## The biaxial strain in the (100) plane at which TiCu (P4/nmm) reaches a chosen mean nearest-neighbour distance

We look for the biaxial strain in the (100) plane that brings the mean nearest-neighbour distance of TiCu (P4/nmm) to 2.5600 Å, allowing a deviation of 0.0006 Å. The runs are PET-OMAD-S calculations carried out in UPET. Here the available settings are -2.4, -1.2, 0, +1.2 and +2.4 %, and results exist for no others.

The search opens with a run at 0 %, which gives 2.5651 Å.

The result up to now is too high. It is known that stretching a crystal usually moves its atoms apart, so the setting should be changed in that sense, and we therefore try -2.4 %, obtaining 2.5583 Å.

The target falls between what -2.4 % and 0 % gave, so -1.2 % comes next and gives 2.5611 Å.

The search therefore stops without success. The results for -2.4 % and -1.2 %, two neighbouring settings, enclose 2.5600 Å, but neither is within the tolerance. We report -1.2 % as the closest, with 2.5611 Å, and note that a straight line between the two results reaches the target at about -1.7 %.